Which of 11 crystals that contain magnesium has a bulk modulus of 86 GPa, within 5 GPa? Calculations with MACE-MPA-0 in MACE answer this, one candidate at a time. Previous calculations have already established the mean nearest-neighbour distance of the candidates, and these values are listed here.

```
candidate,structure,mean nearest-neighbour distance (Å)
Mg7Hf,Fm-3m,3.18
MgAlInO4,Imma,2.00
MgTe,wurtzite,2.82
MgMn5Ir2,Amm2,2.63
Mg3ZnCd2O6,Cm,2.03
Mg3CdTe3Se,Pmm2,2.72
MgCdCoO3,P3m1,2.03
MgGa6Fe6,P6/mmm,2.54
Sr3CaMg8,P3m1,3.34
MgNb2S4,Pnnm,2.49
MgHfAl2O6,P-3m1,1.91
```

Earlier results for crystals that contain magnesium show that those with a larger mean nearest-neighbour distance mostly have a lower bulk modulus. This guides the choice among the candidates.

1. A first calculation, for Mg3CdTe3Se, gives 36 GPa.
2. As the last result is too low, we move to Mg3ZnCd2O6, whose mean nearest-neighbour distance is smaller at 2.03 Å, and obtain 99 GPa.
3. The value is above the target, and the next candidate is therefore MgNb2S4, whose mean nearest-neighbour distance of 2.49 Å is larger. Its result is 89 GPa.

This is the crystal that was sought, and the search ends here.